Out of 12 films with (010) faces that contain niobium, I looked for one with a density of states near the Fermi level of 1.28 states/eV per atom, within 0.02 states/eV per atom. Each candidate was calculated in turn using PBEsol in the unnamed plane-wave code.

The table below lists the mean nearest-neighbour distance of each candidate, taken from earlier calculations.

```
candidate       crystal structure                    film  mean nearest-neighbour distance (Å)
Nb2VWO8(010)                 Cmm2                   3.4 Å                                1.936
TaNbAsP(010)                 Imm2                   5.1 Å                                2.497
NbW(010)                     Cmmm                  11.3 Å                                2.732
Nb2Cr2CN(010)              P2_1/m                   9.1 Å                                2.014
TiNbSi4(010)                 Amm2                   3.5 Å                                2.462
TaNb(010)                    Cmmm                   9.3 Å                                2.754
Nb2AsP(010)                  Imm2                   8.5 Å                                2.506
Hf2TiNbC4(010)               C2/m                   4.8 Å                                2.167
Ta2NbWMo2(010)               Cmm2                   6.9 Å                                2.723
Nb2Mo3(010)                  C2/m                  13.5 Å                                2.685
ZrTiNbN3(010)                Imm2                   8.8 Å                                2.127
TaNb2Ru4W(010)                  –  12 Å, W at the surface                                2.591
```

Among films with (010) faces that contain niobium, previous results show that the density of states near the Fermi level is mostly higher where the mean nearest-neighbour distance is larger, so the choice was guided by the mean nearest-neighbour distance.

For the first candidate, TiNbSi4(010), the density of states near the Fermi level is 0.99 states/eV per atom. The value is below the target, so the next candidate has a larger mean nearest-neighbour distance. This is TaNb(010) (2.754 Å), which gives 1.29 states/eV per atom. This lies close enough to the target of 1.28 states/eV per atom, so the search ended with this crystal after two runs.